This entry seeks a crystal with a substitution energy of 4.014 eV, within 0.200 eV, among 15 point defects in crystals that contain tin. Each candidate is calculated in turn with PBEsol, using VASP. The distance to the site's neighbours of each candidate is known from earlier calculations and is listed below.

| candidate | crystal structure | defect | mean distance to neighbours (Å) |
|---|---|---|---|
| Hf2SnC | P6_3/mmc | Sb-doped, cell of 32 atoms | 3.1676 |
| Cs4Au7Sn2 | R-3m | Li-doped, cell of 26 atoms | 2.7456 |
| Sn4P3 | R-3m | As-doped, cell of 28 atoms | 2.8168 |
| Sr2HfSnO6 | C2/m | Pb-doped, cell of 40 atoms | 2.1397 |
| Hf2SiSnO8 | I-4m2 | Zr-doped, cell of 24 atoms | 2.0629 |
| ZrAg5Sn2 | Pmm2 | Cd-doped, cell of 32 atoms | 2.9477 |
| Cu2HgSnS4 | I-42m | Cd-doped, cell of 32 atoms | 2.5295 |
| SiSn | R-3m | Sb-doped, cell of 28 atoms | 2.8060 |
| Mg2SiSnN4 | C2 | Ga-doped, cell of 32 atoms | 1.9394 |
| CsRbSnI6 | F-43m | Al-doped, cell of 36 atoms | 2.7454 |
| PtSn | NiAs type | Au-doped, cell of 32 atoms | 2.7883 |
| Si8Ge3Sn | P3m1 | Sb-doped, cell of 36 atoms | 2.6272 |
| SnTe | rock salt | Se-doped, cell of 32 atoms | 3.0520 |
| Si3Sn3N8 | P-6 | In-doped, cell of 28 atoms | 2.0838 |
| Sn3PbO4 | – | Sb-doped, sheet, cell of 32 atoms | 2.0900 |

Earlier results for point defects in crystals that contain tin show that those with a larger distance to the site's neighbours mostly have a lower substitution energy. This guides the choice of candidate. Se-doped SnTe is taken first. Its substitution energy is −0.185 eV. The result falls short of the target. The next candidate is therefore Zr-doped Hf2SiSnO8, whose distance to the site's neighbours is smaller at 2.0629 Å, and it yields 0.319 eV. The value lies below the target, so Ga-doped Mg2SiSnN4, whose distance to the site's neighbours of 1.9394 Å is smaller, is calculated next, giving 4.020 eV. As the value meets the target of 4.014 eV within the tolerance, the search ends with this crystal.